The question addressed here is which of 9 crystals that contain germanium reaches a minimum direct gap of 2.16 eV, with a tolerance of 0.10 eV. It is answered by calculating the minimum direct gap with TPSS in VASP, candidate by candidate. The structural parameters on which these values rest were obtained in an earlier relaxation with rev-vdW-DF2.

The following table lists the candidates together with their mean atomic mass, which is already known.

```
candidate   structure  mean atomic mass (u)
MgGeSn2O6          R3                  43.0
GeBiSb3Te7       P3m1                 128.3
MgTi2GeO6          R3                  28.9
MgHf2GeO6          R3                  55.0
GeS              Cmcm                  52.3
Ge2BiSb3S8        R3m                  69.7
YGeSb3Te7        P3m1                 118.3
GeSn3O4          I4mm                  61.6
MgSi2GeO6          R3                  24.9
```

The search is guided by earlier results for crystals that contain germanium: in these, a higher mean atomic mass is mostly accompanied by a smaller minimum direct gap.

GeBiSb3Te7 is taken as the starting candidate, and its minimum direct gap is found to be 0.23 eV.

With the value too low, GeSn3O4 is chosen next for its lower mean atomic mass of 61.6 u. The calculation returns 1.75 eV.

Linear estimation from the two latest results points to a mean atomic mass near 43.6 u. The remaining candidate closest to this is MgGeSn2O6 (43.0 u), for which the result is 2.15 eV.

With this result inside the tolerance, the crystal sought has been found after three runs.